The question here is which biaxial strain in the (11-20) plane brings the band gap of InGaZnO4 (R3m) to 3.69 eV within 0.03 eV. It is answered with DSH calculations in VASP. The crystal structures had been relaxed with r2SCAN before these calculations. The choice is limited to -3, -1.5, 0, +1.5 and +3 %, because runs were possible only at these settings.

At 0 %, the first calculation gives 4.10 eV. Because the value is too high and one run gives no direction, a second calculation is done at -1.5 %. The result is 4.19 eV. The direction was wrong. A run on the other side, at +3 %, gives 3.70 eV. This meets the target within the tolerance, which ended the search.